### Control of in-plane stress in AlInO3 (R32) by biaxial strain in the (10-10) plane

This study identifies, by calculation, the biaxial strain in the (10-10) plane required for the in-plane stress of AlInO3 (R32) to equal -3.1 GPa within 0.6 GPa. All runs use PBEsol as implemented in VASP 6.6.1. Runs are available exclusively at -2, -1, +1 and +2 %, and no intermediate settings were examined.

Starting at +2 %, we obtain 6.2 GPa. The present value is too high. Because more stretching needs more tensile stress, the appropriate next setting is -1 %, and this yields -3.3 GPa. Agreement with -3.1 GPa is thus achieved within the tolerance, concluding the search after two runs. Interpolation between runs places the exact target of -3.1 GPa at approximately -0.94 %.